**Adjusting share of Ni replaced by Co to reach a set density for AlNi (CsCl type)**

At which share of Ni replaced by Co does the density of AlNi (CsCl type) come to 6.048 g/cm³, within 0.010 g/cm³? This is determined by calculations with PBEsol in GPAW 26.7.0. No settings other than 0, 25, 50, 75 and 100 % can be run.

At 25 %, the first calculation yields 6.085 g/cm³.
This is too high, and the direction is not yet known. A second run at 50 % gives 6.148 g/cm³.
The last two runs, joined by a straight line, point to roughly 10 %. Run at 0 %: 6.041 g/cm³.
This is within tolerance of the target, and the search ends.

The runs described above are listed below in the order in which they were carried out.

```
share replaced (%),density (g/cm³)
25,6.085
50,6.148
0,6.041
```